Calculations with r2SCAN in VASP are used to find, among 12 crystals that contain platinum, a crystal with an effective electron mass of 1.65 mₑ, within 0.06 mₑ. The candidates are treated one at a time.

Values of the minimum direct gap, obtained in earlier calculations, are available for all candidates and are given below.

```
candidate       structure  minimum direct gap (eV)
Ti2Pt2SiGe            R3m                      1.4
Ti4NiPt3Ge4           R3m                      1.3
Cs2PtH3F3            Fmm2                      3.2
YPtSb        half-Heusler                      0.4
ZnPtO3               Cmcm                      1.8
Rb2PtCl6            Fm-3m                      2.1
PtS              P4_2/mmc                      0.7
ZrPtSn2S8            C2/m                      1.1
Pt8SeS7                P1                      0.4
NaPt2S3              R-3m                      1.2
PtSnSeS3             Ima2                      1.0
NbGaPt       half-Heusler                      0.7
```

In selecting candidates, use is made of the observation, based on earlier results for crystals that contain platinum, that a larger minimum direct gap is mostly associated with a larger effective electron mass.

As the first candidate, Rb2PtCl6 is calculated, yielding an effective electron mass of 0.74 mₑ. This value is too low, so a crystal with a larger minimum direct gap is considered next: Cs2PtH3F3, whose minimum direct gap is 3.2 eV. It gives 1.66 mₑ. As this value is within the tolerance of the target, the search is concluded, and this crystal is the one sought.